Which of the crystals of space group P-6m2 that contain molybdenum has the wanted density

There are 8 crystals of space group P-6m2 that contain molybdenum to choose from. The target is a density of 9.793 g/cm³, with a tolerance of 0.200 g/cm³. The candidates are calculated one after another with r2SCAN in the unnamed code.

For all candidates, the mean atomic mass is already available. The following table lists it.

| candidate | mean atomic mass (u) |
|---|---|
| HfNbMoC | 94.84 |
| CrMoP2 | 52.47 |
| VMoN2 | 43.73 |
| NbCo6Mo | 67.81 |
| NbAlMoC | 56.96 |
| TaMoN2 | 76.23 |
| Ru9Mo | 100.56 |
| NbMoN2 | 54.22 |

Among crystals of space group P-6m2 that contain molybdenum, a higher mean atomic mass mostly goes with a higher density. This is known from earlier results. It helps us choose the next candidate.

I started with CrMoP2. The calculation gives 6.530 g/cm³.

The value lies below the target. A crystal with a higher mean atomic mass is therefore next. This is TaMoN2, at 76.23 u. The result is 12.114 g/cm³.

From the last two results, a straight line points to a mean atomic mass near 66.35 u. Among those left, NbCo6Mo has the closest value, 67.81 u. The calculation gives 9.873 g/cm³.

The target of 9.793 g/cm³ is met within the tolerance. The search over crystals took three runs.